We search 11 films with (110) faces that contain oxygen for an electron affinity of 2.74 eV, within 0.08 eV, calculating one candidate at a time with PBE in VASP 6.6.1. The geometries come from an earlier relaxation with PBEsol.

The candidates and their band gaps, as found in earlier calculations, are these:

```
candidate,crystal structure,film,band gap (eV)
ZrO2(110),I4_1/amd,4.2 Å,2.745
Mg2P2O7(110),C2/m,5.0 Å,4.585
MgV2O6(110),C2/m,6.5 Å,2.557
BeO(110),P4_2/mnm,8.2 Å,5.348
NaAgO(110),half-Heusler,3.9 Å,0.783
MgO(110),–,"10 Å, Mg at the surface",2.077
Mg3Zn2O5(110),I4/mmm,8.5 Å,2.179
Mg2CdO3(110),I4/mmm,4.4 Å,1.418
Lu2Si2O7(110),C2/m,15.9 Å,4.137
HfSiO4(110),F-43m,5.8 Å,0.819
Cu4SeO(110),P-43m,6.6 Å,0.613
```

Earlier results for films with (110) faces that contain oxygen show that those with a larger band gap mostly have a smaller electron affinity. This guides the choice among the candidates. Starting with MgV2O6(110), we obtain an electron affinity of 4.92 eV. This is too high, so a crystal with a larger band gap is next: BeO(110), with 5.348 eV. It gives 1.74 eV. Based on a straight line through the last two values, the target lies at a band gap of approximately 4.470 eV. The closest candidate not yet calculated is Mg2P2O7(110), at 4.585 eV, and its result is 2.72 eV. Its value matches the target of 2.74 eV within the tolerance, so this is the crystal the search looked for.